Task: which of 16 films that contain indium has a surface energy of 0.66 J/m², within 0.06 J/m²? We calculate the surface energy with PBEsol in the unnamed code, one candidate at a time.

Here is the mean nearest-neighbour distance for each candidate, taken from earlier calculations.

| candidate | crystal structure | film | mean nearest-neighbour distance (Å) |
|---|---|---|---|
| AlGa2In3P6(100) | C2 | 12.0 Å | 2.40 |
| GaInAsP(010) | Cm | 6.1 Å | 2.43 |
| InAuSn(0001) | R-3m | 7.6 Å | 2.83 |
| YSc2InN4(100) | I-4m2 | 11.6 Å | 2.22 |
| Y2ScInN4(010) | C2/m | 5.0 Å | 2.17 |
| In4CdSb4S(11-20) | R3m | 4.5 Å | 2.68 |
| In2CuAgS4(100) | I-4 | 8.4 Å | 2.32 |
| InAu3BiSb(010) | P2_1/m | 4.1 Å | 2.73 |
| InNiAg(100) | I4mm | 6.3 Å | 2.58 |
| AlGaInAs3(110) | C222_1 | 5.5 Å | 2.46 |
| GaIn2AsP2(010) | Cc | 6.2 Å | 2.42 |
| AlIn2BN4(100) | I-4 | 4.6 Å | 1.75 |
| Al2In2S5O(100) | C2 | 4.5 Å | 2.26 |
| TaInO4(010) | P2/c | 11.6 Å | 1.95 |
| In5Sb2P3(100) | I-4m2 | 6.5 Å | 2.60 |
| V2In(110) | I4/mmm | 8.9 Å | 2.47 |

Among films that contain indium, the surface energy is mostly lower where the mean nearest-neighbour distance is larger. This is known from earlier results. We choose candidates with it in mind.

For AlGa2In3P6(100), the first candidate, the surface energy is 0.74 J/m².

Too high. We move to a larger mean nearest-neighbour distance and choose GaInAsP(010), whose mean nearest-neighbour distance is 2.43 Å. The result is 0.70 J/m².

This matches the target of 0.66 J/m². The search ends here.